Screening crystals of space group P-3m1 by band gap

Among 9 crystals of space group P-3m1, the aim was a band gap of 2.0 eV to within 0.1 eV. Each candidate was calculated in turn with PBEsol in FLEUR MaX-R8.1. Structural relaxation had been done separately, with PBE. The table gives the mean atomic mass of each candidate, known in advance.

| candidate | mean atomic mass (u) |
|---|---|
| Sr2MgNb2PbO9 | 49 |
| Nb2BiSbS4 | 81 |
| CaMg2N2 | 23 |
| VMnBi2 | 131 |
| KNaCl2 | 33 |
| K3Bi2PS6 | 63 |
| CaMg2Sb2 | 66 |
| SrMg2Sb2 | 76 |
| BaMg2Sb2 | 86 |

The choice was guided by earlier results for crystals of space group P-3m1: a higher mean atomic mass mostly went with a smaller band gap.

The band gap of K3Bi2PS6, the first candidate, was 0.0 eV. This was too low, so the next candidate had a lower mean atomic mass: CaMg2N2, at 23 u. It gave 2.0 eV. This was the crystal the search had been looking for, found after two runs.